A search over the biaxial strain in the (0001) plane for a target density of InAlSb2 (R3m)

Using VASP at the PBEsol level, I search for the biaxial strain in the (0001) plane that brings the density of InAlSb2 (R3m) to 5.070 g/cm³, with a tolerance of 0.008 g/cm³. The settings available to me were -0.75, 0, +0.75 and +1.5 %, and I have no results in between.

At 0 %, the first calculation yields 5.018 g/cm³. At this point my result was too low. It is known that stretching a crystal usually lowers its density, so the next setting I chose was -0.75 %, and it yielded 5.071 g/cm³. This is close enough to 5.070 g/cm³ to meet the tolerance, and I stopped there.